To find which of 13 crystals that contain zinc reaches an electronic permittivity of 2.9 within 0.2, candidates are calculated in turn with r2SCAN in the unnamed code. Previous calculations supply the band gap of all candidates, as shown in the table below.

| candidate | band gap (eV) |
|---|---|
| ZnBeSe2 (P-4m2) | 3.02 |
| ZnAlNO (Pmc2_1) | 2.48 |
| ZnSe (wurtzite) | 1.92 |
| CaZnC2O6 (R-3) | 4.80 |
| ZrTi2Zn3N6 (P31m) | 1.69 |
| MgZn3SiSnO8 (R3m) | 2.30 |
| MgZnCd2Te4 (Pm) | 1.58 |
| Zn3Be3TeSe5 (Cm) | 2.48 |
| Zn4SiSnO8 (F-43m) | 2.05 |
| TaZnCdN3 (C2/m) | 1.59 |
| Zn3BeS4 (P-43m) | 3.39 |
| Mg2ZnHgTe2S2 (Fmm2) | 1.35 |
| Zn4BeSe5 (I-4) | 2.35 |

Previous work on crystals that contain zinc indicates that a larger band gap usually accompanies a lower electronic permittivity. This relation helps decide which candidate to try next. The search starts with ZnSe. Its calculated electronic permittivity is 6.3. Since the last result is too high, ZnBeSe2 is chosen next for its larger band gap of 3.02 eV. The calculation gives 6.0. To bring the value down toward the target, we move to a larger band gap with CaZnC2O6, whose band gap is 4.80 eV. Its result is 2.9. That value is close enough to the target of 2.9, so this crystal is the one sought.